# Searching crystals that contain aluminium for a target minimum direct gap

Calculations with r2SCAN in VASP are run on one candidate at a time to find which of 13 crystals that contain aluminium has a minimum direct gap of 3.44 eV, within 0.10 eV. The table below gives the mean atomic mass of each candidate, which was already known before the search began.

| candidate | structure | mean atomic mass (u) |
|---|---|---|
| Al4SbAsP2 | P-42m | 46 |
| AlCdSbS | R3m | 73 |
| AlGaAg2Te4 | I-4 | 103 |
| Sc2AlGaO6 | P-6m2 | 28 |
| Sc2AlIn3N6 | P2/m | 45 |
| Al2BAsP2 | Imm2 | 34 |
| Al3GaIn2As3P3 | Cm | 58 |
| Ca2NbAlO6 | Fm-3m | 30 |
| AlIn5N6 | Cm | 57 |
| Sc2AlIn2N5 | R-3m | 42 |
| Al3BN4 | Pmm2 | 18 |
| Al2GaInP4 | Cm | 45 |
| YSc2Al3N6 | Amm2 | 29 |

Earlier results for crystals that contain aluminium show that those with a higher mean atomic mass mostly have a smaller minimum direct gap, and this guided the choice of candidates.

The search starts with Al2BAsP2, whose minimum direct gap comes out at 1.72 eV.

The result is too low. A crystal with a lower mean atomic mass is chosen next, namely Al3BN4, with 18 u, and the calculation gives 3.49 eV.

This crystal is therefore the one the search was looking for, found after two runs.